Objective: find the biaxial strain in the (001) plane at which the mean nearest-neighbour distance of TiAg (P4/nmm) reaches 2.838 Å within 0.002 Å. Each run is a PBE calculation in VASP. Runs are available only at the following settings: -0.75, 0, +0.75 and +1.5 %.

Starting at 0 %, the result is 2.851 Å. The current result is too high. It is known that stretching a crystal usually moves its atoms apart. Accordingly, -0.75 % is chosen next. Result: 2.838 Å. The search is terminated: the tolerance is satisfied after two runs.